Selecting one of the crystals that contain boron by its longitudinal speed of sound

The longitudinal speed of sound of 12 crystals that contain boron is not yet known. One with 10.8 km/s, within 0.3 km/s, is wanted. They are calculated one at a time with PET-OMAD-S in UPET 0.3.1.

For all candidates the mean atomic mass is known in advance.

```
candidate    structure  mean atomic mass (u)
InBSb2           P-4m2                  92.3
AlIn4BBi4P2       C222                 116.2
B6Sb              R-3m                  26.7
BPO4               I-4                  17.6
Al2BSb3           P3m1                  71.7
GaB2N3            Imm2                  22.2
Mg3TiB8         P6/mmm                  17.3
Sc2AlBN4        P4/mmm                  23.0
V10SiPbB4         I422                  49.2
LuB2            P6/mmm                  65.5
V3B2C             Amm2                  31.1
ScBO3             R-3c                  20.8
```

Earlier results for crystals that contain boron show that a higher mean atomic mass mostly goes with a lower longitudinal speed of sound. This guides the choice among the candidates.

V10SiPbB4 goes first and gives 7.3 km/s. The value is too low. So the next pick is BPO4, whose mean atomic mass is lower, at 17.6 u. It gives 7.0 km/s. The rule of thumb fails for BPO4, since the result moved away from the target. More than the mean atomic mass plays a role. The search goes on. Because the last result is too low, Mg3TiB8 was taken next, as its mean atomic mass of 17.3 u is lower, and the calculation gives 10.9 km/s. This crystal is the one sought. No further candidates need checking.